Finding the biaxial strain in the (001) plane at which AlCl3 (C2/m) reaches a target electronic permittivity

We want to know at which biaxial strain in the (001) plane the electronic permittivity of AlCl3 (C2/m) comes to 3.065, allowing 0.006 either way. PBE+D3(BJ) calculations in the unnamed code will tell us. The settings you can choose from are -2.4, -1.2, 0, +1.2 and +2.4 %, and nothing in between can be run.

The calculation at 0 % comes out at 3.095.

We are above the target. To find out which direction helps, we run at −1.2 % as well, which gives 3.128.

A straight line through the last two runs reaches the target at about +1.1 %. The nearest available setting is +1.2 %, which gives 3.065.

We are within the tolerance now, so the search stops here after three runs.

Here are all of these runs together, in the order we carried them out.

| strain (%) | electronic relative permittivity |
|---|---|
| 0 | 3.095 |
| −1.2 | 3.128 |
| 1.2 | 3.065 |